Among 16 crystals that contain scandium, I looked for one with a formation energy of -3.111 eV/atom (within 0.100 eV/atom), calculating candidates one by one with r2SCAN in the unnamed plane-wave code. Listed here is the mean nearest-neighbour distance of each candidate, as obtained in earlier calculations.

| candidate | structure | mean nearest-neighbour distance (Å) |
|---|---|---|
| Sc2AlGa3 | R-3m | 2.766 |
| Sc2AlGa | P4/mmm | 2.907 |
| ScGaO3 | R3c | 1.957 |
| ScInGe2O7 | C2 | 1.810 |
| Sc2AlN3 | P-3m1 | 2.162 |
| LaScSi2O7 | C2 | 1.732 |
| ScAlO3 | R32 | 1.954 |
| Mg2Sc6O | Fm-3m | 2.448 |
| LaScSe3 | Pnma | 2.738 |
| Sc2SiGeO7 | Cm | 1.746 |
| Y3Sc2InSb6 | P3m1 | 3.014 |
| ScInO3 | Cm | 2.061 |
| ScVPb2O6 | Amm2 | 1.949 |
| ScAgSeS | R3m | 2.678 |
| ScAlIn4As2N4 | P3m1 | 2.224 |
| Th3Sc | Cu3Au type | 3.515 |

Earlier results for crystals that contain scandium show that those with a larger mean nearest-neighbour distance mostly also have a higher formation energy, and this is used to guide the choice of candidates.

1. The calculation for ScInO3, the first candidate, gives -2.761 eV/atom.
2. The value is too high. Moving to a smaller mean nearest-neighbour distance, the next candidate was ScVPb2O6, with 1.949 Å, and it gave -2.393 eV/atom.
3. The result for ScVPb2O6 moved away from the target, against the rule of thumb, so the mean nearest-neighbour distance is evidently not all that counts. Since the result is above the target, I chose a crystal with a smaller mean nearest-neighbour distance, namely LaScSi2O7 (1.732 Å), which gave -3.442 eV/atom.
4. A linear estimate from the last two results points to a mean nearest-neighbour distance near 1.800 Å. The closest remaining candidate is ScInGe2O7, at 1.810 Å, which gives -2.302 eV/atom.
5. That is too high, so the next candidate should have a smaller mean nearest-neighbour distance: Sc2SiGeO7, at 1.746 Å. It gave -3.103 eV/atom.

This crystal is accordingly the one that was being looked for, and no further candidates need to be examined.